### Dependence of the density of V2CoNiSi8 (R3m) on biaxial strain in the (0001) plane

For V2CoNiSi8 (R3m), the biaxial strain in the (0001) plane is varied until the density lies within 0.010 g/cm³ of 4.334 g/cm³. The density at each setting is calculated with PBE in Quantum ESPRESSO 7.5. Runs are available only at -1, 0, +1 and +2 %.

The first run, at 0 %, gives 4.361 g/cm³. The last result is too high. Given that stretching a crystal usually lowers its density, the search continues with +1 %. The result there is 4.299 g/cm³. No setting meets the target. The neighbours 0 % and +1 % bracket 4.334 g/cm³ without either falling within the tolerance. 0 % comes closest, at 4.361 g/cm³, and linear interpolation places the target near +0.4 %.